# Selection from crystals of space group P-6m2 by minimum optical phonon frequency

Using MEAM in LAMMPS 22 Jul 2025, we calculate the minimum optical phonon frequency of 9 crystals of space group P-6m2 in sequence until one reaches 104.2 cm⁻¹ within 2.0 cm⁻¹. Known values of mean atomic mass for the candidates are as follows.

\begin{tabular}{lr}
\hline
candidate & mean atomic mass (u) \\
\hline
MnCo3 & 57.9 \\
CrNi3 & 57.0 \\
LiMg7 & 22.1 \\
Fe2CoNi & 57.3 \\
Co5Pd3 & 76.7 \\
Co5Cu & 59.7 \\
Ti7V & 48.3 \\
Al3Co & 35.0 \\
FeCo9 & 58.6 \\
\hline
\end{tabular}

The choice of the next candidate follows a trend seen in earlier results for crystals of space group P-6m2: a higher mean atomic mass mostly accompanies a lower minimum optical phonon frequency. The first candidate is CrNi3, with a minimum optical phonon frequency of 98.5 cm⁻¹. To raise the result, the search moves to a lower mean atomic mass with Ti7V (48.3 u), which gives 52.5 cm⁻¹. Against expectation, the value for Ti7V moved away from the target, showing that mean atomic mass is not all that counts. Since the value lies below the target, we choose LiMg7, a crystal with a lower mean atomic mass (22.1 u). It returns 106.7 cm⁻¹. Since the value lies above the target, we choose Al3Co, a crystal with a higher mean atomic mass (35.0 u). It returns 105.1 cm⁻¹. This crystal meets the target of 104.2 cm⁻¹ within the tolerance, so the search stops here.